At which share of Pt replaced by Au does the entropy at 298 K of Pt (fcc) reach 41.7 J/(K·mol of atoms), within 0.4 J/(K·mol of atoms)? We answer this with PBEsol calculations in VASP 6.6.1. Only the settings 0, 25, 50, 75 and 100 % are available, so the search is limited to these values.

At 50 %, the first result is 43.7 J/(K·mol of atoms).

Too high so far. To learn which way to move, we add a run at 25 %, which gives 41.6 J/(K·mol of atoms).

The result matches the target within the tolerance, so we stop here.